The aim here is to find the biaxial strain in the (100) plane at which Ti4NbN5 (C2/m) has a volume per atom of 9.611 Å³, within 0.010 Å³. The calculations use PET-OMAD-S in UPET. Keep in mind that results exist only at 0, +0.75, +1.5 and +2.25 %.

At 0 %, the first result is 9.533 Å³.

The value so far is too low. Since stretching a crystal usually gives it more volume, the next setting to try is +1.5 %, which gives 9.701 Å³.

The last two points, joined by a straight line, hit the target at about +0.70 %. At +0.75 %, the nearest setting on offer, the result is 9.617 Å³.

This is close enough to the target of 9.611 Å³, and the search ends after three runs.